For LiGe2BiO6 (P4/mmm) I look for the pressure that brings the volume per atom to 10.590 Å³, give or take 0.030 Å³, using PBE in VASP. Runs are possible at 0, 3, 6, 9 and 12 GPa only, so I have to work with those points.

First run at 0 GPa: 10.933 Å³.

The value so far is too high. Since pressure lowers the volume per atom, I moved to 3 GPa, which gives 10.750 Å³.

The linear estimate from the last two runs is about 5.6 GPa. Nearest setting available: 6 GPa. Result: 10.583 Å³.

That is within the tolerance, so I stop here after three runs.